Biaxial strain in the (001) plane required for a given mean nearest-neighbour distance of SiGe (zinc blende)

At what biaxial strain in the (001) plane does SiGe (zinc blende) have a mean nearest-neighbour distance of 2.4382 Å, within 0.0010 Å? Calculations with PBE in GPAW 26.7.0 answer this. The data cover the settings -0.75, 0, +0.75 and +1.5 % and no others.

The first run, at 0 %, gives 2.4304 Å.

It is known that stretching a crystal usually moves its atoms apart. With the current value too low, the next run uses +0.75 % and yields 2.4382 Å. The search is complete after two runs, since the result lies within the tolerance.